A change in volume per atom of 1.076 %, within 0.100 %, is to be found among 16 point defects in crystals that contain thallium. Calculations with PBE in the unnamed code are carried out for one candidate at a time.

The table below lists the distance to the site's neighbours of the candidates, as obtained in earlier calculations.

| candidate | crystal structure | defect | mean distance to neighbours (Å) |
|---|---|---|---|
| Y3ZnTlP4 | P-43m | Hg-doped, cell of 36 atoms | 2.9967 |
| InTlP2S7 | C2 | Ge-doped, cell of 33 atoms | 2.2456 |
| TlBiTe2 | R-3m | Cd-doped, cell of 28 atoms | 3.2868 |
| Tl3AsSe3 | R3m | Ge-doped, cell of 28 atoms | 2.5878 |
| CaTl | CsCl type | 12.5% Hf | 3.1919 |
| Li3TlTe3 | Pm-3m | Mg-doped, cell of 56 atoms | 2.9397 |
| LiInTl2F6 | Fm-3m | Sn-doped, cell of 40 atoms | 2.1789 |
| Mn2GaTlCo4 | R-3m | Li-doped, cell of 32 atoms | 2.7343 |
| InTlP2 | Cm | Ge-doped, −2% biaxial strain in the (11-20) plane, cell of 36 atoms | 2.4283 |
| Tl6BiSb5 | P-4m2 | Pb-doped, cell of 24 atoms | 3.0001 |
| In3TlBi3Sb | Amm2 | 16.7% Zn | 2.9321 |
| Tl | hcp | Sn-doped, −1% biaxial strain in the (0001) plane, cell of 36 atoms | 3.5019 |
| TlI | I4/mmm | Zn-doped, +1% biaxial strain in the (001) plane, cell of 32 atoms | 3.4798 |
| La3Ga2In3Tl | P3 | Ge-doped, cell of 27 atoms | 3.1801 |
| Cs2Tl2Cl3F3 | R3m | Si-doped, cell of 30 atoms | 2.1421 |
| AlTlAsP | R3m | Cd-doped, cell of 32 atoms | 2.5650 |

For point defects in crystals that contain thallium, a larger distance to the site's neighbours has mostly been found to go with a smaller change in volume per atom in earlier results, and the choice of the next candidate is guided accordingly. The calculation is first performed for Cd-doped AlTlAsP, yielding a change in volume per atom of -1.139 %. To raise the result, a crystal with a smaller distance to the site's neighbours is required, and Si-doped Cs2Tl2Cl3F3, with 2.1421 Å, is selected. It gives 3.499 %. From a straight line through the two most recent results, a distance to the site's neighbours of about 2.3630 Å is expected to meet the target. The next candidate is Ge-doped InTlP2, whose distance to the site's neighbours of 2.4283 Å comes closest, and the result is -0.163 %. A straight line through the last two results places the target at a distance to the site's neighbours of about 2.3315 Å. Of the candidates left, Ge-doped InTlP2S7 comes nearest, with 2.2456 Å, and it gives 0.069 %. The value is too low. The next candidate is therefore Sn-doped LiInTl2F6, whose distance to the site's neighbours is smaller, at 2.1789 Å, and for which 0.992 % is obtained. With this, the crystal that was sought has been found.